## The strain along [11-20] under uniaxial stress required for a given volume per atom of HfOs2 (P6_3/mmc)

This entry determines the strain along [11-20] under uniaxial stress at which HfOs2 (P6_3/mmc) attains a volume per atom of 16.51 Å³, within a tolerance of 0.01 Å³. The calculations use r2SCAN and were run in the unnamed code. The available settings are restricted to -0.75, 0, +0.75 and +1.5 %, and no intermediate values can be computed.

Starting at +0.75 %, one obtains 16.55 Å³. The value obtained so far is too high. Since stretching a crystal usually gives it more volume, the next run is made at -0.75 %, which gives 16.47 Å³. Drawing a straight line through the two most recent results, one expects the target at roughly 0.00 %. At 0 %, the nearest setting to this, the value is 16.51 Å³. This value lies within the tolerance, so no further runs are needed.